### Identification of a crystal with a given volume per atom among crystals that contain phosphorus

The question is which of 17 crystals that contain phosphorus has a volume per atom of 10.47 Å³, within 0.40 Å³. The volume per atom is calculated for one candidate at a time with PBE in the unnamed code.

The table below gives the known mean atomic mass of every candidate.

| candidate | structure | mean atomic mass (u) |
|---|---|---|
| RbP2O5 | P6mm | 28.43 |
| RbNbP2 | P-3m1 | 60.08 |
| Si3P | Cu3Au type | 28.81 |
| GaIn3P4 | P-4m2 | 67.26 |
| AlB3P4 | I-42m | 22.91 |
| Al2Ga3P5 | I-4m2 | 41.80 |
| B2P | R-3m | 17.53 |
| BP2 | P4/mmm | 24.25 |
| Ga3InP2 | P4mm | 64.32 |
| GaP2 | Pa-3 | 43.89 |
| AlB2P3 | P6_3mc | 23.59 |
| GaP4 | P4/mmm | 38.72 |
| Al2P3 | P6/mmm | 29.38 |
| GaP2 | P4/mbm | 43.89 |
| BeP3 | Cu3Au type | 25.48 |
| Cd2P3 | R-3c | 63.55 |
| Al3BP4 | P-43m | 26.96 |

Among crystals that contain phosphorus, a higher mean atomic mass has mostly gone with a larger volume per atom in earlier results, and the choice is made accordingly.

The first candidate is BeP3, whose volume per atom comes out as 13.19 Å³. Being above the target, the result points to a crystal with a lower mean atomic mass. For B2P, with 17.53 u, the calculation gives 10.40 Å³. Since this crystal matches the target of 10.47 Å³, the search concludes with it.